Which of 13 crystals that contain fluorine has a minimum direct gap of 3.2 eV, within 0.1 eV, is determined by calculating the minimum direct gap for one candidate at a time with rev-vdW-DF2 in VASP 6.6.1.

Earlier calculations give the formation energy of every candidate, as listed in the following table.

| candidate | structure | formation energy (eV/atom) |
|---|---|---|
| LiBiNF | P3m1 | -1.081 |
| MgSiF6 | P4/mmm | -3.107 |
| GeSnI2F2 | R-3m | -1.273 |
| SrSiS2F2 | Pmn2_1 | -2.074 |
| SnPbNF | Amm2 | -0.575 |
| NaScH2F2 | R3m | -1.975 |
| Pb2OF2 | C2/m | -1.926 |
| SrSnF4 | P4/nmm | -3.207 |
| MgAg2F12 | P-4m2 | -1.219 |
| KScH2F2 | R3m | -1.986 |
| MgCu2F12 | P-4m2 | -1.322 |
| PtAsF | P3m1 | -0.816 |
| GeF2 | P2_12_12_1 | -2.182 |

Among crystals that contain fluorine, a higher formation energy has mostly gone with a smaller minimum direct gap in earlier results. The choice of candidate is guided by this. The minimum direct gap of SnPbNF, taken first, comes out as 1.1 eV. A lower formation energy is sought because the last value is too low. The candidate NaScH2F2 (-1.975 eV/atom) is taken and gives 3.3 eV. This is the crystal that was looked for. The search is concluded after two runs.